At what thickness of a film with (010) faces does the density of states near the Fermi level of CoB (Cmcm) reach 0.524 states/eV per atom, to within 0.010 states/eV per atom? In this example we answer that question with PBEsol calculations in VASP. We are limited to a fixed set of settings here, namely 3.6, 7.1, 10.7 and 14.3 Å, so no other values can be chosen.

We begin at 7.1 Å, which gives 0.596 states/eV per atom. Since the result is too high and one point tells us nothing about the direction, we add a run at 14.3 Å. This gives 0.494 states/eV per atom. The target lies between the results at 7.1 Å and 14.3 Å, so we try 10.7 Å, which lies between them. It gives 0.527 states/eV per atom. This lies within the tolerance, so the search is finished after three runs.